Which of 12 crystals of four elements has an effective electron mass of 0.16 mₑ, within 0.03 mₑ? We answer this by calculating the effective electron mass of one candidate after another with PBEsol in GPAW. Values of band gap for all candidates, known from earlier calculations, are collected in the table below.

| candidate | structure | band gap (eV) |
|---|---|---|
| AlGaTeS2 | Cc | 1.9 |
| Y2Cu3BiO6 | C2/m | 2.3 |
| CaMgGe2O6 | R-3 | 4.0 |
| Ag5IBrCl3 | Imm2 | 0.5 |
| Mg6SbAs2P | Fmm2 | 0.9 |
| CsRbCd2Br6 | Fm-3m | 0.7 |
| KLaZr2O6 | Amm2 | 3.2 |
| Rb2AgSbBr6 | Fm-3m | 0.6 |
| BaTi2SnO6 | Amm2 | 1.6 |
| Si2GeSnO8 | P3m1 | 3.1 |
| SrHfAl2O6 | R32 | 3.7 |
| NaMg2AlSe4 | I-42m | 2.4 |

Among crystals of four elements, a larger band gap mostly goes with a larger effective electron mass, according to earlier results. The search uses this trend.

1. As the first candidate, Si2GeSnO8 has an effective electron mass of 0.58 mₑ.
2. Since the result exceeds the target, the next candidate has a smaller band gap. This is AlGaTeS2 (1.9 eV), which gives 0.36 mₑ.
3. From the last two results, a linear estimate suggests a band gap of about 0.8 eV. Among the remaining crystals, Mg6SbAs2P (0.9 eV) is closest, and its value is 0.17 mₑ.

This crystal meets the target, and no further candidates are examined.